### Finding a wanted density among crystals that contain iron

Calculations with LDA in VASP 6.6.1 are run on 10 crystals that contain iron, one after the other, until one has a density of 8.88 g/cm³ within 0.20 g/cm³.

Known values of the mean atomic mass for all candidates:

| candidate | structure | mean atomic mass (u) |
|---|---|---|
| FeAsS | P2_1/c | 54.3 |
| Mn3FeCo12 | P4/mmm | 58.0 |
| Fe2NiPdPt2 | Cm | 111.2 |
| Sc3Fe2Si3 | Cmcm | 41.4 |
| Fe2NiCu | Cm | 58.5 |
| FeCo | P2/c | 57.4 |
| FeRu | Cmmm | 78.5 |
| FeCoRuSi | F-43m | 61.0 |
| Fe3NiC | Pm-3m | 47.6 |
| MnFeGe | P6_3/mmc | 61.1 |

Among crystals that contain iron, earlier results link a higher mean atomic mass to a higher density in most cases. We use this to choose. A first calculation on Fe3NiC gives 8.03 g/cm³. The result falls short of the target. We move to FeAsS, with a higher mean atomic mass of 54.3 u, and get 6.60 g/cm³. The result for FeAsS moved away from the target, against the rule of thumb. The mean atomic mass is not all that counts. The search continues. To bring the value up, a crystal with a higher mean atomic mass is chosen. This is FeRu (78.5 u), which gives 10.61 g/cm³. Drawing a straight line through the last two results gives a mean atomic mass near 68.1 u. Next is MnFeGe, with 61.1 u. It gives 8.93 g/cm³. This crystal matches the target. No further candidates are needed.